## Selecting one of the crystals of three elements by its minimum direct gap

The search covers 12 crystals of three elements. Target: a minimum direct gap of 1.03 eV, within 0.20 eV. Each run is one r2SCANh calculation in VASP 6.6.1 for one candidate. These calculations start from structures relaxed with r2SCAN.

We already have the mean atomic mass for all candidates. They are listed here.

```
candidate  structure  mean atomic mass (u)
B4PN3             Pm                    15
Ge2PbTe3        Immm                   123
Ge2PbSe3        Immm                    98
GaAlN2         I-42d                    31
TiRuO3            Cc                    39
ZrGeO4          P2_1                    38
TaNbN2            Pc                    75
Ge2PbS3         Immm                    75
Al2SbAs          R3m                    63
Al4PN3            Pm                    23
Ag2HgI4        P-42m                   132
Mg4ZnO5       I4/mmm                    24
```

In crystals of three elements, mean atomic mass and minimum direct gap mostly move in opposite directions: a higher mean atomic mass goes with a smaller minimum direct gap. Earlier results show this, and we use it here.

1. We calculate Al4PN3 first. It gives 1.62 eV.
2. Since the result is too high, we choose a crystal with a higher mean atomic mass. This is ZrGeO4, at 38 u. Its result is 4.83 eV.
3. The result for ZrGeO4 moved away from the target. This goes against the rule of thumb. So mean atomic mass is not all that counts. The search goes on. Since the result is too high, we choose a crystal with a higher mean atomic mass. This is Ge2PbTe3, at 123 u. Its result is 0.91 eV.

So this is the crystal we were looking for.